Which of these 10 crystals of two elements has a transverse speed of sound of 1.40 km/s, give or take 0.09 km/s? One candidate at a time, PET-MAD-S 1.6 calculations in UPET answer that.

Each candidate's mean atomic mass is already available and listed here.

```
candidate             mean atomic mass (u)
LiH (rock salt)                       3.97
HgSe (zinc blende)                  139.78
BaF2 (fluorite)                      58.44
AuPd3 (Cu3Au type)                  129.06
Ti3Cu (Pm-3n)                        51.79
NbC (zinc blende)                    52.46
Al2Pb (Immm)                         87.05
AuSn3 (Cu3Au type)                  138.28
Cu2O (Pn-3m)                         47.70
Ga2Pt (antifluorite)                111.51
```

The choice is guided by a trend seen in earlier results for crystals of two elements: a higher mean atomic mass mostly goes with a lower transverse speed of sound.

A first run on Ga2Pt yields 0.93 km/s. To bring the value up, Al2Pb is next, as its mean atomic mass is lower (87.05 u). The result is 1.38 km/s. With that, the search is over, since this crystal meets the target within tolerance.